### Finding a crystal with the wanted elastic constant C13 among crystals of space group I4/mmm that contain tin

I looked for a crystal among 10 crystals of space group I4/mmm that contain tin with an elastic constant C13 of 59.30 GPa, give or take 3.00 GPa. Each candidate was calculated in turn with MACE-MPA-0 in MACE.

The table below gives the formation energy of each candidate, taken from earlier calculations.

```
candidate   formation energy (eV/atom)
SnPb6Se7                       -0.5543
CoAuSn                          0.0618
MoSn2                           0.2297
Y2InSn5                        -0.4422
NiAuSn                         -0.1153
InNiSn                         -0.0965
SrMnSn2                        -0.1869
Sn4PbSe5                       -0.4611
SnPb4Se2S3                     -0.5193
ZnSn4Te5                       -0.2656
```

I chose the next candidate using a trend from earlier results for crystals of space group I4/mmm that contain tin: where the formation energy is higher, the elastic constant C13 is mostly higher as well.

I began with CoAuSn and got 82.91 GPa.

That is too high, so next is a crystal with a lower formation energy: SrMnSn2, with -0.1869 eV/atom. It gives 28.02 GPa.

The linear estimate from the last two points gives a formation energy of about -0.0452 eV/atom. Of the remaining crystals, InNiSn comes closest at -0.0965 eV/atom, with 42.45 GPa.

After three runs, the search ends without a match. Going by the results so far and the rule I used to pick candidates, the crystal I am after should have a formation energy between -0.0965 eV/atom and 0.0618 eV/atom, but none of the untried candidates falls in that range. The closest I got was InNiSn, at 42.45 GPa.